Calculations with PBEsol in GPAW 26.7.0 were used to find the shear strain between [11-20] and [0001] that brings the mean nearest-neighbour distance of Mn2TeSe (R-3m) to 2.632 Å within 0.003 Å. The computed settings are restricted to 0, +1.5, +3 and +4.5 %.

Starting at 0 %, the calculation gives 2.681 Å. A value that is too high at the very end of the range leaves only the settings on one side to be tried, and the search accordingly moved to +1.5 %, where the result was 2.665 Å.

A straight line through the last two runs reaches the target at about +4.6 %. The nearest available setting is +4.5 %, which gives 2.631 Å. This value lies within the tolerance of the target, and the search stops here.